The question is which share of P replaced by N gives GaP (zinc blende) a heat capacity at 300 K of 20.90 J/(K·mol of atoms), within 0.20 J/(K·mol of atoms). It was answered by calculations with PBEsol in VASP. Bear in mind that we can only look at 0, 25, 50, 75 and 100 %, since those are the settings for which runs can be done here.

The search begins at 75 %, which gives 19.51 J/(K·mol of atoms). That is too low, and one run alone does not show which way to move, so a second run was made at 25 %. It gives 21.35 J/(K·mol of atoms). Since the runs at 25 % and 75 % bracket the target, we tried 50 %, which lies between them, and obtained 20.60 J/(K·mol of atoms). Neither 25 % nor 50 % gives a result within the tolerance, although these two neighbours enclose the target of 20.90 J/(K·mol of atoms). A straight line between their results reaches the target near 40 %. The best available setting is 50 %, which gives 20.60 J/(K·mol of atoms).